Calculations (HSE06, VASP) are used to find at which share of Pb replaced by Sr the band gap of PbS (rock salt) equals 0.698 eV, to within 0.040 eV. Relaxation of the structures had been done with PBEsol in advance. Runs are possible only at the following settings: 0, 25, 50, 75 and 100 %.

The search begins at 50 %, which gives 1.256 eV. This is too high. The direction is not known from one run, so a second run is made at 75 %. It gives 1.837 eV. By a straight line through the two latest results, the target lies at about 26 %. The run at 25 %, nearest to it, gives 0.807 eV. The value moved toward the target without reaching it. At 0 %, further along, 0.708 eV is obtained. The result lies within the tolerance of the target, so the search was ended after four runs.